# Biaxial strain in the (100) plane needed for a chosen effective hole mass in SiGeN2O (Cm)

The effective hole mass of SiGeN2O (Cm) should come to 1.728 mₑ, give or take 0.004 mₑ. We vary the biaxial strain in the (100) plane and compute the effective hole mass with LDA in GPAW with local orbitals. The relaxed structures come from PBEsol. Calculations exist for -2.25, -1.5, -0.75 and 0 % and for no other settings.

Starting at 0 % yields 1.677 mₑ.

After a first run at the end of the range that came out too low, only one direction is left. −1.5 % gives 1.725 mₑ.

This is within the tolerance, so the search ends.